Searching crystals that contain vanadium for a target formation energy

Among 12 crystals that contain vanadium, we seek one whose formation energy equals −2.9326 eV/atom within 0.1000 eV/atom. The formation energy is computed with PBEsol in Quantum ESPRESSO 7.5, for a single candidate per run. Previous calculations provide the mean nearest-neighbour distance of all candidates, and we summarise them in the table that follows.

```
candidate     structure  mean nearest-neighbour distance (Å)
ZrVN             P4/nmm                                2.088
Ti2VMoSi4          Pmmm                                2.509
TaVN               P3m1                                2.050
VSnH              P-6m2                                2.167
LiVF4            I4_1md                                1.916
VNiAs      half-Heusler                                2.401
YVSe4          I4_1/amd                                2.354
VCo2NiSi2        P2_1/m                                2.286
TiVSi3Ge             C2                                2.506
BaSrZrVO6         F-43m                                2.124
Nb4VC2N3          P-6m2                                2.180
Sc2V2CuPt        P4/mmm                                2.709
```

The choice is guided by earlier results for crystals that contain vanadium. In those, crystals with a larger mean nearest-neighbour distance mostly show a higher formation energy. We begin with YVSe4. Result: −0.9758 eV/atom. Since we are above the target, we move to a smaller mean nearest-neighbour distance. LiVF4, at 1.916 Å, gives −2.9502 eV/atom. That meets the target of −2.9326 eV/atom, so the search stops with this crystal.